Our task concerns Ba2SnO4 (I4/mmm). We look for the biaxial strain in the (001) plane at which its volume per atom is 16.755 Å³, within 0.050 Å³. The calculations use PBEsol and run in VASP. Only the following settings can be chosen for a run: -1.5, 0, +1.5 and +3 %.

Let us start with +3 %. The result is 17.091 Å³.

The current value is too high. Here the physics helps, since stretching a crystal usually gives it more volume. The next setting is therefore +1.5 %. It gives 16.757 Å³.

This is within the tolerance. So the search stops here.